# On the biaxial strain in the (010) plane required for a given density of La4AlCuO8 (C2/m)

The question is at which biaxial strain in the (010) plane the density of La4AlCuO8 (C2/m) reaches 6.78 g/cm³, within 0.02 g/cm³. I approached it with PBEsol calculations in VASP. Calculations can only be run at the following settings: -2.4, -1.2, 0, +1.2 and +2.4 %.

At 0 %, the calculation gives 6.88 g/cm³. At this point the result is too high. It is known that stretching a crystal usually lowers its density, so the search moves to +1.2 %. This gives 6.78 g/cm³. With the result inside the tolerance, the search stops at this point.